# Bulk modulus of crystals that contain magnesium: search for a set value

Of 14 crystals that contain magnesium, one with a bulk modulus of 74 GPa, within 6 GPa, is sought. Each candidate is calculated in turn with PBEsol in VASP.

Earlier calculations give the following values of formation energy for the candidates.

```
candidate           formation energy (eV/atom)
MgSiO3 (Imm2)                          −2.7340
MgCd5Te4Se2 (P3m1)                     −0.4966
Na5Mg (P-62m)                           0.0613
Mg2CdAu (Heusler)                      −0.3658
Mg3Sc (Cu3Au type)                     −0.0299
MgGeN2 (R3m)                           −0.4939
Mg6TeSe3S2 (P3m1)                      −1.1914
MgBeCd2Te4 (P3m1)                      −0.4091
MgCN2 (R-3m)                           −0.6984
MgGeO3 (R32)                           −2.2115
LiMgCdPd (F-43m)                       −0.4525
Mg7ZnSe8 (Cmmm)                        −1.1492
Mg4ZnSnO6 (P-3m1)                      −2.2045
MgZn2SeS2 (I-4m2)                      −0.9518
```

The choice is guided by earlier results for crystals that contain magnesium, in which those with a higher formation energy mostly have a lower bulk modulus.

First, MgGeN2. Result: 139 GPa. The result exceeds the target. Next: Na5Mg, whose formation energy is higher (0.0613 eV/atom). Result: 11 GPa. Linear estimate from the last two results: formation energy about −0.2120 eV/atom. Closest remaining candidate: Mg2CdAu, at −0.3658 eV/atom. Result: 72 GPa. This meets the target of 74 GPa, so the search ends with this crystal.